Question: at which biaxial strain in the (001) plane does the density of NiIrSiGe (Pm) reach 10.51 g/cm³, within 0.01 g/cm³? We answer it with calculations using rev-vdW-DF2 in VASP. The available settings are -2.25, -1.5, -0.75 and 0 %. There are no runs at any other setting.

The first calculation, at 0 %, yields 10.37 g/cm³. Current value: too low. The physics says that stretching a crystal usually lowers its density, so the next setting is −0.75 %, and it yields 10.44 g/cm³. On a straight line through the last two results, the target sits at about −1.50 %. At −1.5 %, the nearest setting, we get 10.51 g/cm³. That meets the target of 10.51 g/cm³ within the tolerance, which ends the search.